At which share of Se replaced by Te does the density of LiGaSe2 (P-4m2) reach 4.396 g/cm³, within 0.030 g/cm³? This was determined by PBEsol calculations in GPAW 26.7.0. Calculations are available only at 0, 25, 75 and 100 %.

Starting at 75 %, the calculation returns 4.657 g/cm³. A second run at 0 % is needed to find the direction, since the value so far is too high. It returns 4.233 g/cm³.

The last two runs, joined by a straight line, point to approximately 29 %. At 25 %, the closest available setting, the value is 4.408 g/cm³. This agrees with the target of 4.396 g/cm³ within the tolerance, and the search ends after three runs.